# Finding the share of Ta replaced by Nb at which TaC (rock salt) reaches a target density

We want a density of 8.51 g/cm³ for TaC (rock salt), within 0.30 g/cm³. The setting to change is the share of Ta replaced by Nb. All runs are PBEsol calculations in VASP. The choice is limited to 0, 25, 50, 75 and 100 %. A run at a setting in between is not possible.

The first run, at 100 %, gives 7.92 g/cm³.

The first run already sat at an end of the range and came out too low. So the search can only move in one direction. We try 50 % next. It gives 11.26 g/cm³.

The runs at 50 % and 100 % bracket the target. The next run is at 75 %, in between. The result is 9.59 g/cm³.

We end with the pair 75 % and 100 %. They are neighbours, and their results lie on either side of 8.51 g/cm³. Neither is within the tolerance. The closer one is 100 %, at 7.92 g/cm³. Along a straight line between the two results, the target would be reached at about 91 %.